At which strain along [100] under uniaxial stress does BeO (P4_2/mnm) have a minimum direct gap of 6.93 eV? A deviation of up to 0.01 eV is accepted. The search uses PBEsol calculations run in Quantum ESPRESSO 7.5. Only the settings 0, +1.5, +3 and +4.5 % are available for runs.

The first run is made at +1.5 %. It gives 7.10 eV. The value is too high. A single run cannot show the direction. So a second run is made at +4.5 %, giving 6.92 eV. This matches the target of 6.93 eV closely enough. The search ends. An exact 6.93 eV would follow at roughly +4.33 %, by interpolation between runs.